Which of the indium-doped crystals has the change in volume per atom we want

Which of 10 indium-doped crystals has a change in volume per atom of 2.3 %, to within 0.1 %? To find out, the change in volume per atom is calculated for one candidate at a time with MACE-MPA-0+D3(BJ) in MACE 0.3.16.

The table that follows sets out the distance to the site's neighbours for each candidate, taken from earlier calculations.

| candidate | crystal structure | defect | mean distance to neighbours (Å) |
|---|---|---|---|
| TiSi5C6 | P3m1 | In-doped, cell of 48 atoms | 2.191 |
| ZrSe2 | CdI2 type | In-doped, cell of 27 atoms | 2.782 |
| MgZn4O5 | R3m | In-doped, cell of 30 atoms | 2.088 |
| ZnHg2Te3 | C2 | In-doped, cell of 24 atoms | 2.841 |
| HgZnTe2 | R3m | In-doped, cell of 28 atoms | 2.855 |
| ZrTiSn2S8 | P3m1 | In-doped, cell of 36 atoms | 2.611 |
| Mg2GeSnO6 | R3 | In-doped, cell of 40 atoms | 2.179 |
| SiGeO4 | I4_1md | In-doped, cell of 36 atoms | 2.055 |
| MgZnSe2 | R-3m | In-doped, cell of 28 atoms | 2.745 |
| As2Te3 | R-3m | In-doped, cell of 35 atoms | 2.864 |

For indium-doped crystals, past results indicate that the distance to the site's neighbours and the change in volume per atom tend to move in opposite directions. A larger distance to the site's neighbours therefore points to a smaller change in volume per atom, which informs the next choice.

We start with In-doped ZnHg2Te3, which gives -0.3 %. Too low, so we turn to a smaller distance to the site's neighbours, choosing In-doped Mg2GeSnO6 (2.179 Å), which gives 1.7 %. The last result is too low. Going to a smaller distance to the site's neighbours means In-doped SiGeO4, with 2.055 Å, and its result is 3.1 %. From the last two results, the linear estimate is a distance to the site's neighbours of about 2.126 Å. In-doped MgZn4O5 comes nearest among those not yet tried, with 2.088 Å, and gives 2.3 %. This crystal is the one the search set out to find.